I looked for the pressure at which SrCaHf2O6 (P4/mmm) has a mean nearest-neighbour distance of 2.225 Å, allowing 0.003 Å either way, and used PBE in VASP for every run. The settings are limited to 0, 3, 6 and 12 GPa, so any run has to use one of them.

I began with a run at 0 GPa and got 2.230 Å. At this point the result was too high. It is known that pressure usually brings the atoms closer together, and that told me which side to search on. The next setting was 3 GPa, with a result of 2.217 Å. No setting met the tolerance. The target of 2.225 Å lies between the results for 0 GPa and 3 GPa, which are neighbouring settings, but neither result is close enough. The closer of the two is 0 GPa, at 2.230 Å. A straight line between the two results reaches the target at about 1.2 GPa.